At what biaxial strain in its plane would the minimum direct gap of Sn2CO2 (single layer) reach 0.893 eV, within 0.010 eV? Calculations with PBEsol in GPAW were used to find out. Only a fixed set of settings was available for the simulations: 0, +1.5, +3 and +6 %.

A first calculation at +6 % yielded 0.767 eV. Since the first run, at one end of the settings, had landed too low, the remaining candidates all lay on one side of it. The calculation at +1.5 % followed and returned 0.951 eV. A linear estimate from the last two runs put the target near +2.9 %, so the run was made at +3 %, the closest setting available. It gave 0.898 eV. With that, the target of 0.893 eV was met, and the search stopped.